Finding the biaxial strain in the (001) plane that gives Fe2TeSe (P4mm) the wanted density

At which biaxial strain in the (001) plane does the density of Fe2TeSe (P4mm) come to 7.32 g/cm³, within 0.01 g/cm³? We answer this with calculations using LDA in SIESTA 5.4.2. The settings available for the runs were -3.6, -2.4, -1.2 and 0 %, and no others.

We start at 0 %, which gives 7.23 g/cm³. The value so far is too low. Since stretching a crystal usually lowers its density, the next setting should lie on the side that corrects this, so we try −2.4 %, which gives 7.40 g/cm³. A linear estimate from the last two runs puts the target near −1.3 %, so we run at −1.2 %, the closest setting available, and get 7.32 g/cm³. The result is within the tolerance, so the search is complete after three runs in total.

For reference, every run from this section is collected in the following table, in the order it was carried out.

```
strain (%)	density (g/cm³)
0	7.23
-2.4	7.40
-1.2	7.32
```